# Crystals of space group I-4 selected by their band gap

Using PBE+D3(BJ) in SIESTA, we calculate the band gap of 9 crystals of space group I-4 one at a time until one reaches 0.6 eV, within 0.1 eV. The table below lists the mean atomic mass of each candidate, which is already known.

| candidate | mean atomic mass (u) |
|---|---|
| SrLa4HgSe8 | 105.40 |
| Al2CuAgSe4 | 67.66 |
| In2CdTe4 | 121.78 |
| Ga2CdTe4 | 108.89 |
| MgZnHg2Te4 | 125.16 |
| MgZnCd2Te4 | 103.11 |
| Al2CdTe4 | 96.68 |
| AlAgSi2N4 | 30.88 |
| AlInCu2S4 | 49.64 |

For crystals of space group I-4, earlier results indicate that the band gap is mostly smaller where the mean atomic mass is higher. This relation helps in choosing which candidate to try.

We begin with AlAgSi2N4, for which the calculation gives 1.9 eV. As the value is too high, the next candidate should have a higher mean atomic mass. For MgZnHg2Te4, with 125.16 u, the calculation gives 0.6 eV. The search thus ends with this crystal, which matches the target of 0.6 eV within the tolerance. In total it took two runs.